Screening films that contain oxygen for a target electron affinity

Which of 12 films that contain oxygen has an electron affinity of 3.1 eV, to within 0.2 eV? We calculate the electron affinity for one candidate at a time, using LDA in CP2K. The crystal structures used here had already been relaxed with PBE, which is a different method. Earlier calculations provide the following values of the band gap for the candidates.

<table>
<tr><th>candidate</th><th>crystal structure</th><th>film</th><th>band gap (eV)</th></tr>
<tr><td>MgTiO3(001)</td><td>C2/m</td><td>17.8 Å</td><td>2.045</td></tr>
<tr><td>KIO4(001)</td><td>I4_1/a</td><td>13.0 Å</td><td>2.554</td></tr>
<tr><td>TiGeO4(100)</td><td>Cmmm</td><td>9.7 Å</td><td>0.811</td></tr>
<tr><td>La2O3(0001)</td><td>P-3m1</td><td>6.2 Å</td><td>3.726</td></tr>
<tr><td>ScInO3(100)</td><td>C2/m</td><td>17.3 Å</td><td>2.225</td></tr>
<tr><td>YZnAsO(100)</td><td>P4/nmm</td><td>7.9 Å</td><td>0.877</td></tr>
<tr><td>La2MgTiO6(010)</td><td>P2_1/c</td><td>8.5 Å</td><td>2.952</td></tr>
<tr><td>LaAlO3(100)</td><td>I4/mcm</td><td>8.1 Å</td><td>3.642</td></tr>
<tr><td>LaOF(110)</td><td>half-Heusler</td><td>10.2 Å</td><td>3.873</td></tr>
<tr><td>PbSeO3(001)</td><td>P2_1/m</td><td>6.4 Å</td><td>3.567</td></tr>
<tr><td>MgZnO2(010)</td><td>C2/m</td><td>6.1 Å</td><td>0.876</td></tr>
<tr><td>ZrO2(010)</td><td>P2_1/c</td><td>10.5 Å</td><td>2.152</td></tr>
</table>

A helpful pattern from earlier results on films that contain oxygen is that a larger band gap usually comes with a smaller electron affinity. We follow it when choosing.

Our first calculation is for ZrO2(010), and it gives 1.9 eV. The result is below the target, so the next candidate should have a smaller band gap. We choose YZnAsO(100), with 0.877 eV, and get 3.0 eV. This is close enough, so this crystal is our answer after two runs.